At which share of Ba replaced by Ca does the density of states near the Fermi level of Ba6NaLiN2 (P-6m2) come to 0.59 states/eV per atom, within 0.01 states/eV per atom? This is answered with calculations using PBEsol in Quantum ESPRESSO. The choice is limited to 0, 16.7, 66.7, 83.3 and 100 %, because runs were possible only at these settings.

The first run, at 66.7 %, gives 0.68 states/eV per atom. This lies above the target. To find out which way to go, a second run is made at 83.3 %, and it gives 0.61 states/eV per atom. The last step was in the right direction but too short. Continuing to 100 % gives 0.55 states/eV per atom. Both 83.3 % and 100 % miss the target of 0.59 states/eV per atom, one from above and one from below, and no setting lies between them. The closer one is 83.3 %, which gave 0.61 states/eV per atom. Drawing a straight line between the two results gives about 89 % for the target.